# Finding the biaxial strain in the (010) plane that gives BaZrS3 (Pnma) the wanted minimum direct gap

We seek the biaxial strain in the (010) plane at which BaZrS3 (Pnma) attains a minimum direct gap of 0.67 eV to within 0.01 eV, determining it through PBEsol calculations in VASP 6.6.1. Because runs can be performed only at -3, -1.5, 0, +1.5 and +3 %, the discussion that follows is confined to these settings.

The first run, at 0 %, gives 0.91 eV. This value is too high, and since a single run cannot show which direction to take, a second run is made at -1.5 %, giving 0.82 eV. Linear estimation from the two most recent results places the target near -4.0 %. The closest setting on offer is -3 %, where the result is 0.67 eV. As this result falls within the tolerance around the target of 0.67 eV, the search stopped at this point.